### Searching among point defects in crystals that contain oxygen for a chosen gap between filled and empty levels

The task is to find, among 9 point defects in crystals that contain oxygen, a crystal with a gap between filled and empty levels of 4.5 eV, within 0.3 eV. We calculate the gap between filled and empty levels for one candidate after another, with HISS+SOC in the unnamed plane-wave code. From earlier calculations, the distance to the site's neighbours of each candidate is already known. The values are listed below.

| candidate | crystal structure | defect | mean distance to neighbours (Å) |
|---|---|---|---|
| ZnAl2O4 | spinel | 25% Se | 2.133 |
| LaAsO4 | I4_1/a | P-doped, cell of 60 atoms | 1.541 |
| BaMg2P2O8 | R-3 | 12.5% As | 1.670 |
| La2Zn2SbAsO2 | P4mm | Cd-doped, cell of 32 atoms | 2.855 |
| Bi2SeO2 | I4/mmm | 12.5% Te | 3.559 |
| Ta2O5 | Cmmm | 8.33% Bi | 2.040 |
| Bi2TeO2 | I4/mmm | 25% Sb | 2.096 |
| BaTiO3 | R3m | Ca-doped, cell of 45 atoms | 2.778 |
| MgBi2O6 | P4_2/mnm | 25% As | 1.836 |

For point defects in crystals that contain oxygen, earlier results suggest a simple trend: the distance to the site's neighbours and the gap between filled and empty levels tend to move in opposite directions, so a larger distance to the site's neighbours mostly means a smaller gap between filled and empty levels. We let this trend guide the search. Our starting candidate is Bi2SeO2 with 12.5% Te. Its gap between filled and empty levels turns out to be 0.8 eV. That lies below the target, so we look for a smaller distance to the site's neighbours. The choice is Ca-doped BaTiO3, whose distance to the site's neighbours is 2.778 Å, and the result is 4.7 eV. The result lies within the tolerance, which makes this the crystal sought. No further candidates need to be checked.